Which of the crystals that contain gallium has the wanted minimum direct gap

We look for a crystal among 13 crystals that contain gallium with a minimum direct gap of 3.84 eV, to within 0.10 eV. Each candidate is calculated separately, using PBE in Quantum ESPRESSO 7.5.

The table below lists the volume per atom of every candidate, as known from earlier calculations.

```
candidate	structure	volume per atom (Å³)
Al3Ga2In3N8	P3m1	12.86
GaAlN2	P-6m2	10.81
GaBO3	R-3c	8.92
ScAl2GaN4	P3m1	11.87
Sc5Ga2N7	R-3m	10.98
Y2Sc2GaN5	R3m	12.42
GaCuO2	Pna2_1	12.32
GaAgSbCl	R3m	29.43
Al5GaN6	P31m	10.83
GaInCdO4	Imma	13.10
AlGaInN3	Imm2	10.52
ScGa2InN4	P3m1	13.52
YScGa2N4	R3m	11.44
```

For crystals that contain gallium, earlier results suggest that the minimum direct gap is mostly smaller when the volume per atom is larger. The choice of candidates follows this trend.

For the first candidate, Y2Sc2GaN5, the calculation gives 1.18 eV. The target lies above this result, so the search continues with GaBO3, which has a smaller volume per atom of 8.92 Å³. It yields 3.82 eV. This is the crystal the search was looking for.